This memo sets out a search for the biaxial strain in the (100) plane giving MoSeS (C2/m) a strain normal to the plane of −1.7 % within 0.2 %, using SevenNet-0+D3(BJ) calculations in SevenNet. Runs are limited to -2, -1, +1 and +2 %, and no intermediate settings are available.

We began at +1 %, which gives −0.9 %.

Because a crystal that is stretched in a plane usually gets thinner across it, a value that is too high points towards +2 %. That setting is run next and yields −1.7 %.

The value falls within tolerance, which concludes the search after two runs.